A target band gap among films that contain gallium

Among 11 films that contain gallium, we look for one with a band gap of 0.884 eV within 0.060 eV. PBEsol calculations in VASP handle one candidate after the other.

The table below shows the mean nearest-neighbour distance of each candidate, as found in earlier calculations.

```
candidate          crystal structure                     film  mean nearest-neighbour distance (Å)
Ga2AsP(100)                    P-4m2                   13.7 Å                                2.378
AgGaS2(110)                    I-42d                   16.0 Å                                2.313
AlGaS3(010)                       Cc                    6.4 Å                                2.234
Ga5As2P3(11-20)                  R3m                    3.9 Å                                2.321
AlGaO3(100)                     C2/m                   17.7 Å                                1.809
GaAs(10-10)                        –  10 Å, As at the surface                                2.423
Ga2InSb3(11-20)                 P3m1                    6.6 Å                                2.677
Al4GaSb2P3(11-20)                R3m                    8.1 Å                                2.434
Ga3SbAsP(010)                     Cm                    8.1 Å                                2.405
Al2GaAs3(010)                   Imm2                   12.1 Å                                2.446
GaAlN2(11-20)                    R3m                    6.3 Å                                1.843
```

For films that contain gallium, earlier results link a larger mean nearest-neighbour distance to a smaller band gap in most cases, and the choice of the next candidate follows this trend. The first candidate is GaAlN2(11-20), with a band gap of 2.030 eV. To bring the value down, the next candidate is AlGaS3(010), with a larger mean nearest-neighbour distance of 2.234 Å. It gives 2.168 eV. The rule of thumb fails for AlGaS3(010), whose result moves away from the target. Other factors besides the mean nearest-neighbour distance matter. Since the value is too high, we move to a larger mean nearest-neighbour distance and calculate Ga2InSb3(11-20) (2.677 Å), which yields 0.000 eV. From a straight line through the last two points, the target lies at a mean nearest-neighbour distance near 2.496 Å. The nearest remaining crystal, Al2GaAs3(010) at 2.446 Å, returns 0.916 eV. That matches the target of 0.884 eV within the tolerance, and the search ends after four runs.